Here we search 13 crystals that contain germanium for one whose minimum direct gap comes to 1.68 eV within 0.20 eV. Calculations with PBEsol in VASP are run for one candidate at a time.

Before starting, it helps to look at the mean nearest-neighbour distance of the candidates, which earlier calculations have already provided.

```
candidate           mean nearest-neighbour distance (Å)
ZrGe2SnO6 (R3m)                                  2.0014
GeSnO4 (I4_1/a)                                  1.8387
GePb4Te5 (R-3m)                                  3.1479
CaZnGe2O6 (P4/mmm)                               1.9987
Si7Ge9 (P3m1)                                    2.3912
Ge2SnTe2Se (P3m1)                                2.8514
Hf2SiGeO8 (C2)                                   1.7222
Si7Ge3 (I-4m2)                                   2.3753
Mg2SiGeO6 (R3)                                   1.8533
Si5Ge3 (P-43m)                                   2.3748
Sr6GeO8 (Fm-3m)                                  2.2675
TiSi2GeO8 (Pm)                                   1.8234
HfSiGe2O8 (C2)                                   1.7107
```

Our choice was guided by earlier results for crystals that contain germanium, which show that those with a larger mean nearest-neighbour distance mostly have a smaller minimum direct gap.

Our first choice is Hf2SiGeO8, with a calculated minimum direct gap of 4.68 eV.

Since we are above the target, we look for a larger mean nearest-neighbour distance. For Si7Ge3 it is 2.3753 Å, and the result is 0.30 eV.

If the result changes linearly with the mean nearest-neighbour distance through the last two points, the target lies at about 2.1695 Å. We therefore take Sr6GeO8, whose mean nearest-neighbour distance of 2.2675 Å is the closest left, and get 1.88 eV.

With this result the crystal meets the requirement, and the search stops.